## Target density for Zn2CdTe2Se (Cm): search over biaxial strain in the (010) plane

The biaxial strain in the (010) plane is sought at which Zn2CdTe2Se (Cm) has a density of 5.698 g/cm³, to within 0.020 g/cm³. The density is calculated with PBEsol using the unnamed plane-wave code. Runs can be performed at -2.4, -1.2, 0, +1.2 and +2.4 %, and at no other setting.

At 0 %, the first run yields 5.745 g/cm³.

It is known that stretching a crystal usually lowers its density. As the value was too high, the search moved to +1.2 %, and the result was 5.663 g/cm³.

The search ends without a match. The settings 0 % and +1.2 % are adjacent, and their results bracket the target of 5.698 g/cm³, yet both fall outside the tolerance. The closest result, 5.663 g/cm³, belongs to +1.2 %. A straight line between the two results meets the target at approximately +0.7 %.